Here we search for the biaxial strain in the (010) plane at which the volume per atom of Fe2CoNi3Pd2 (C2/m) equals 11.991 Å³ to within 0.020 Å³, using PBEsol in Quantum ESPRESSO. The workflow supports runs at -0.8, 0, +0.8 and +1.6 % and at no other settings.

The starting point is 0 %, with a result of 11.849 Å³.

With the value too low at this point, the physics helps: stretching a crystal usually gives it more volume. Following that, the next setting is +1.6 %, which gave 12.118 Å³.

From a straight line through the two latest points, the target should lie near +0.84 %. At +0.8 %, the nearest available setting, we get 11.979 Å³.

This is close enough to the target of 11.991 Å³, and the search ends after three runs.